The biaxial strain in the (001) plane is varied until the volume per atom of WO3 (P2_1/c) equals 13.44 Å³ to within 0.02 Å³. Each run is a calculation with PBEsol in GPAW. Runs can be carried out at -0.75, 0, +0.75 and +1.5 % only.

The search begins at 0 %, where the result is 13.57 Å³.

With the value too high, the relation that stretching a crystal usually gives it more volume determines the side on which to continue. The run at -0.75 % returns 13.44 Å³.

This is sufficiently close to 13.44 Å³, and the search concludes at this point.